## Adjusting the biaxial strain in the (001) plane to reach a set density in Ca3SiSe (Imma)

To establish the biaxial strain in the (001) plane that gives Ca3SiSe (Imma) a density of 2.526 g/cm³ (tolerance 0.004 g/cm³), a series of r2SCAN calculations was performed with the unnamed plane-wave code. Runs are available at -3, -2, -1 and 0 % and at no other settings.

The first run was performed at −1 % and gave 2.468 g/cm³.

It is known that stretching a crystal usually lowers its density. With the current value too low, the search moved to −3 %, where the result was 2.527 g/cm³.

The result is within the tolerance, and no further runs were needed. In total the search took two runs.